## Biaxial strain in the (0001) plane and the minimum direct gap of LiCl (wurtzite)

Calculations with G0W0@LDA in ABINIT were run to find the biaxial strain in the (0001) plane that brings the minimum direct gap of LiCl (wurtzite) to 8.943 eV, within 0.005 eV. Structural relaxation preceded the calculations and was done with PBEsol. Only the following settings are available for the runs: -2.4, -1.6, -0.8 and 0 %.

The first run, at 0 %, gives 8.878 eV. Because the opening run already used the outermost setting and came out too low, the search could move in one direction only. The next run used −0.8 %, with the result 8.940 eV. With 8.940 eV at −0.8 %, the target of 8.943 eV is met after two runs.